**Mg2Zn3O5 (Imm2): the biaxial strain in the (001) plane needed for a wanted volume per atom**

Using PBEsol in VASP 6.6.1, I look for the biaxial strain in the (001) plane at which Mg2Zn3O5 (Imm2) reaches a volume per atom of 11.52 Å³, within 0.02 Å³. Available settings: -4.5, -3, -1.5 and 0 %. Calculations at other settings are not possible.

Run one, at 0 %: 11.85 Å³. The value so far is too high. Since stretching a crystal usually gives it more volume, I moved to −3 %, which gives 11.64 Å³. Fitting a straight line to the last two runs, I expect the target near −4.7 %. The run at −4.5 %, the nearest option, gives 11.51 Å³. That is within the tolerance, so the search ends here.